LaYAl2O6 (R32): adjusting the biaxial strain in the (0001) plane to match a given density

Let us find the biaxial strain in the (0001) plane at which LaYAl2O6 (R32) reaches a density of 5.947 g/cm³, to within 0.010 g/cm³. We try settings one at a time, calculating each with VASP 6.6.1 at the PBE level. For this exercise, a calculation can be done at -1.5, -0.75, 0, +0.75 and +1.5 %, but not in between or beyond these values.

The first run, at 0 %, gives 5.813 g/cm³. The current value is too low, and stretching a crystal usually lowers its density. Both together point to -1.5 % as the next setting. Running it gives 5.947 g/cm³. The result falls within the tolerance, so the search is finished after two runs.